To find the strain along [110] under uniaxial stress at which the minimum direct gap of CdS (zinc blende) comes to 0.92 eV (within 0.01 eV), I did a series of LDA calculations with VASP 6.6.1. Runs are possible at 0, +1, +2 and +3 % and at no setting in between.

At 0 %, the first result was 0.95 eV.

After the first result came back too high at an end of the range, the search could only go one way. +2 % was next in line and returned 0.88 eV.

Drawing a straight line through the last two results puts the target near +0.9 %, so I went to the closest setting, +1 %, and got 0.92 eV.

Since that falls inside the tolerance, no further runs were needed. In total it took three runs.